Goal: which of 11 crystals that contain cadmium has a band gap of 0.76 eV, within 0.05 eV? Band gap calculated one candidate at a time, with vdW-DF-cx in SIESTA. Geometry came from an earlier relaxation with PBEsol, not with the method used here. Table of candidates with their known mean atomic mass:

```
candidate           mean atomic mass (u)
MgZn2CdO4 (Amm2)                   41.43
CdS (wurtzite)                     72.23
Cd5TeS4 (I-4m2)                    81.79
Cd3Au (Cu3Au type)                133.55
Cd8Se3S5 (P3m1)                    81.03
LaCdCuAu (F-43m)                  127.96
ZnCdW2O8 (P2)                      56.12
Zn3Cd5Se7S (R3m)                   83.94
Zn4CdSe5 (I-4m2)                   76.88
CdCuAgGeSe4 (I-4)                  84.04
Cd3Te2Se (P3m1)                   111.90
```

For crystals that contain cadmium, a higher mean atomic mass mostly goes with a smaller band gap. That is from earlier results. We use it to pick the next candidate.

First candidate: Cd8Se3S5. Band gap: 0.83 eV.

Over target, so higher mean atomic mass next. Candidate Zn3Cd5Se7S, mean atomic mass 83.94 u. Result: 0.76 eV.

The crystal we looked for is found. The search ends.